Target: an ionisation energy of 4.694 eV, within 0.070 eV, among 11 films with (11-20) faces. Calculations run one candidate at a time, with PBE in VASP 6.6.1.

Band gap of each candidate, from earlier calculations:

| candidate | crystal structure | film | band gap (eV) |
|---|---|---|---|
| Al4GaSb2As3(11-20) | R3m | 8.4 Å | 0.896 |
| TiHgN2(11-20) | P3m1 | 3.4 Å | 1.590 |
| CsKBr2(11-20) | R-3m | 5.0 Å | 4.080 |
| KSbO3(11-20) | R-3 | 5.5 Å | 2.386 |
| AlCuO2(11-20) | P6_3/mmc | 7.2 Å | 1.476 |
| Ga5BiSb4(11-20) | R3m | 8.9 Å | 0.405 |
| SiGe3(11-20) | P3m1 | 11.8 Å, H-capped | 0.884 |
| BN(11-20) | wurtzite | 11.5 Å | 3.988 |
| AlIn4As3P2(11-20) | R3m | 4.2 Å | 1.769 |
| SnPbTeSe(11-20) | R3m | 6.7 Å | 0.495 |
| SnGeSiC(11-20) | P3m1 | 7.5 Å | 0.158 |

Earlier results for films with (11-20) faces show that those with a larger band gap mostly have a higher ionisation energy. This guides the choice.

1. Starting with AlIn4As3P2(11-20): 5.341 eV.
2. The value lies above the target. A smaller band gap is called for, and SnPbTeSe(11-20), at 0.495 eV, gives 4.472 eV.
3. The last two results give a linear estimate of about 0.820 eV for the band gap. Among the remaining crystals SiGe3(11-20) is closest, at 0.884 eV. It gives 4.434 eV.
4. SiGe3(11-20) breaks the rule of thumb: its result lies further from the target. The band gap does not settle everything, and the search continues. Since the value is too low, AlCuO2(11-20) is tried next for its larger band gap of 1.476 eV. It gives 4.739 eV.

Close enough to 4.694 eV, so this crystal is the one looked for.